This part concerns GaInSbAs (P3m1). Using PBE calculations in VASP 6.6.1, I search for the biaxial strain in the (0001) plane at which its mean nearest-neighbour distance is 2.6280 Å, give or take 0.0020 Å. Runs are possible only at -3.6, -2.4, -1.2 and 0 %, so the answer has to come from these settings.

My first calculation was at -3.6 %. The result is 2.6140 Å. The value so far was too low. Since stretching a crystal usually moves its atoms apart, I moved to -2.4 %, on the side this points to, and obtained 2.6277 Å. That is close enough to the target of 2.6280 Å, and the search ends here.